## NbReSi2Ge2 (Cm): mean nearest-neighbour distance against biaxial strain in the (001) plane

At which biaxial strain in the (001) plane does the mean nearest-neighbour distance of NbReSi2Ge2 (Cm) reach 2.6262 Å, within 0.0009 Å? Calculations with PBEsol in GPAW 26.7.0 answer this. Calculations can be done for -1, -0.5, 0, +0.5 and +1 % and for no other setting.

A run at 0 % comes first. It gives 2.6380 Å.

So far the result is too high. Since stretching a crystal usually moves its atoms apart, the next run uses -1 %. The result is 2.6268 Å.

This falls within the tolerance of the target value, 2.6262 Å. The search ends after two runs.